Which of 8 films that contain nitrogen has an ionisation energy of 5.7 eV, within 0.1 eV? To answer this, we calculate the ionisation energy with PBEsol in GPAW 26.7.0, one candidate at a time.

Earlier calculations already give the band gap of each candidate, as listed in the table below.

| candidate | crystal structure | film | band gap (eV) |
|---|---|---|---|
| Si2CN4(100) | Aea2 | 5.5 Å | 3.59 |
| Sc2InN3(10-10) | P-3m1 | 8.4 Å | 0.26 |
| Sc2AlN3(001) | I4/mmm | 6.5 Å | 0.66 |
| YAlN2(11-20) | R-3m | 4.8 Å | 0.33 |
| Al3In2N5(001) | – | 10 Å, In at the surface | 0.37 |
| YSc2AlN4(010) | Cm | 6.3 Å | 1.61 |
| ZnSiN2(010) | Pna2_1 | 15.6 Å | 2.64 |
| B3PN2(11-20) | P3m1 | 6.9 Å | 0.18 |

Earlier results for films that contain nitrogen show that those with a larger band gap mostly have a higher ionisation energy, and this guides the choice of candidates.

We begin with Sc2InN3(10-10). Its ionisation energy comes out as 3.7 eV.

As the value falls short of the target, a crystal with a larger band gap is chosen next. This is YSc2AlN4(010), at 1.61 eV, and the result is 3.7 eV.

Below the target: a larger band gap is needed, and Si2CN4(100), at 3.59 eV, gives 6.5 eV.

A straight line through the last two results puts the target at a band gap of about 3.02 eV. Of the remaining candidates, ZnSiN2(010) comes nearest, with 2.64 eV, and gives 6.1 eV.

After four runs, it is worth taking stock. The rule behind the search, together with the values computed so far, places the wanted band gap between 1.61 eV and 2.64 eV. None of the candidates left to try has a value in that interval, so the search stops at this point. Of the crystals computed, ZnSiN2(010) came closest, at 6.1 eV.